Calculations with PBEsol in SIESTA 5.4.2 are used to find the strain along [1-100] under uniaxial stress that brings the density of CaCdPb (P-62m) to 7.498 g/cm³, within 0.004 g/cm³. Calculations can be done at -1, 0, +1 and +2 % and at no other setting.

The first value, obtained at +2 %, is 7.409 g/cm³. It is known that stretching a crystal usually lowers its density. With the current value too low, the search continues at +1 %, which yields 7.438 g/cm³. The last two runs, joined by a straight line, point to about -1.1 %. At -1 %, the nearest setting available, the result is 7.498 g/cm³. This is within the tolerance, and the search ends.